The aim of this series of runs is to find the biaxial strain in the (100) plane at which the density of LaVO4 (I4_1/amd) reaches 4.606 g/cm³, within 0.010 g/cm³. Each run is a PBEsol calculation in VASP 6.6.1. Because runs are possible only at 0, +1, +2 and +3 %, any setting outside this list lies beyond what the data set can address.

Starting at 0 %, the value obtained is 4.706 g/cm³. The value so far was too high, and since stretching a crystal usually lowers its density, the search moved to +2 %, which gave 4.576 g/cm³. The target now lies between the results at 0 % and +2 %, so the next run is at +1 %, between the two, and gives 4.640 g/cm³. Between the neighbouring settings +1 % and +2 % the result passes the target of 4.606 g/cm³, but neither of them lands within the tolerance, and no setting satisfies the search. The nearest result belongs to +2 %, with 4.576 g/cm³. Interpolating linearly between the two gives an estimate of about +1.5 %.